# Selection of crystals that contain cobalt by bulk modulus

Among 11 crystals that contain cobalt, one is sought whose bulk modulus lies within 3.0 GPa of 97.3 GPa. Candidates are calculated one after the other, using MACE-MPA-0 in MACE 0.3.16.

Earlier calculations provide these values of the volume per atom:

| candidate | volume per atom (Å³) |
|---|---|
| Co2PdPt (C2/m) | 13.61 |
| Al4Co3Ni4 (P3m1) | 12.15 |
| Mn3GaCo4 (I4/mmm) | 11.97 |
| Co6SiGeSn (P-6) | 12.69 |
| Fe3Co2Ni7 (Amm2) | 11.19 |
| Ta2NbCo12Mo (Imm2) | 12.05 |
| Co3PtTe4 (P2/m) | 19.09 |
| CoNiSiGe (Pmmm) | 11.67 |
| AlCo4SiO8 (F-43m) | 10.06 |
| Co6NiRh (Pmm2) | 11.44 |
| Co6PtRuC2 (P4/mmm) | 10.57 |

Among crystals that contain cobalt, those with a larger volume per atom mostly have a lower bulk modulus. The search uses this as a guide.

1. First candidate: Co6NiRh, with a bulk modulus of 205.6 GPa.
2. Too high. Co2PdPt is chosen next for its larger volume per atom of 13.61 Å³. The result is 194.0 GPa.
3. This is too high. A crystal with a larger volume per atom is next: Co3PtTe4, with 19.09 Å³. It gives 96.4 GPa.

That is close enough to 97.3 GPa. This crystal is the one looked for.